**Finding the biaxial strain in the (001) plane that gives CdS (zinc blende) the right band gap**

To settle which biaxial strain in the (001) plane yields a band gap of 0.80 eV for CdS (zinc blende), within 0.01 eV, a series of PBE calculations was run in GPAW. Runs are available at 0, +1.5, +3 and +4.5 % and at no other settings.

The first run, at 0 %, gives 1.03 eV. The search began at the edge of the range, where the result turned out too high. That narrowed the options to settings on one side only, and the following run, with +3 %, gives 0.87 eV.

A straight line through the last two runs reaches the target at about +4.3 %. The nearest available setting is +4.5 %, which gives 0.80 eV. That falls inside the tolerance, which brings the search to a close.